Among 9 crystals of space group P-3m1, one with a maximum zone-centre phonon frequency without LO shift of 353 cm⁻¹ within 20 cm⁻¹ is sought. The calculations use PBE in the unnamed code, one candidate at a time.

From earlier calculations, volume per atom is already known for each candidate:

```
candidate   volume per atom (Å³)
SrCd2As2                  26.432
Ta3Al2W3C4                12.953
ZrMoN2                    11.164
Cu3IBr2                   21.091
BaCaGa4P4                 22.835
Al3Pt2                    16.303
GaIn2SbAs2                24.033
ScGaCu2O4                 12.224
Sr3CaNb2O9                14.582
```

For crystals of space group P-3m1, earlier results indicate that maximum zone-centre phonon frequency without LO shift mostly falls where volume per atom is larger. The search uses this to pick candidates. The first candidate is ScGaCu2O4, with a maximum zone-centre phonon frequency without LO shift of 713 cm⁻¹. Since the result is above the target, Cu3IBr2 is chosen next for its larger volume per atom of 21.091 Å³. Its result is 125 cm⁻¹. Joining the last two results by a straight line gives a volume per atom of about 17.653 Å³. Al3Pt2, with 16.303 Å³, is nearest among those left and yields 343 cm⁻¹. That matches 353 cm⁻¹ closely enough, so the search stops after three runs.